Sought: the biaxial strain in the (001) plane that gives ScVO4 (I4_1/amd) a minimum direct gap of 3.73 eV ± 0.01 eV. Method: mBJ. Program: VASP 6.6.1. The crystal structures were relaxed beforehand with HSE06. Calculations are available only at 0, +1, +2 and +3 %.

Run 1: 0 %, result 3.63 eV. The value from the first run, taken at the outermost setting, was too low. This left one side of the range open, and +2 % was tried next, with the result 3.69 eV. The straight line through the previous two results meets the target at roughly +3.3 %, so the next run is at +3 %, the closest setting available. It gives 3.73 eV. This satisfies the tolerance for the target value 3.73 eV, and the search ends after three runs.